## Finding the strain along [0001] under uniaxial stress that gives Y2Zn17 (R-3m) a chosen volume per atom

We want to know at which strain along [0001] under uniaxial stress the volume per atom of Y2Zn17 (R-3m) comes to 15.090 Å³, allowing a deviation of 0.020 Å³. Calculations with PBEsol in VASP give the answer. The runs can only be made at the following settings: -1.2, 0, +1.2 and +2.4 %.

The first run, at 0 %, gives 15.197 Å³. At this point the value is too high. It is known that stretching a crystal usually gives it more volume, so the search moves to -1.2 %. The result there is 15.085 Å³. This meets the tolerance, and the search finishes. For exactly 15.090 Å³, interpolation between the runs gives a setting of about -1.15 %.